### Finding the pressure that gives WSi2 (I4/mmm) a chosen lattice parameter a

The task is to find the pressure at which WSi2 (I4/mmm) has a lattice parameter a of 3.1651 Å, within 0.0040 Å. Calculations with r2SCAN, run in VASP, provide the answer. The available runs cover 0, 5, 10, 15 and 20 GPa and nothing in between.

Starting from 0 GPa, the calculation gives 3.2131 Å. The value so far is too high. Since pressure usually shortens the lattice parameters, the next setting to try is 5 GPa, which gives 3.1894 Å.

Drawing a straight line through the last two points puts the target near 10.1 GPa. The closest setting we can use is 10 GPa, and it yields 3.1677 Å. The value meets the target of 3.1651 Å within the tolerance. The search is complete after three runs.

All of the runs discussed above are gathered here in the order they were performed.

```
pressure (GPa),a (Å)
0,3.2131
5,3.1894
10,3.1677
```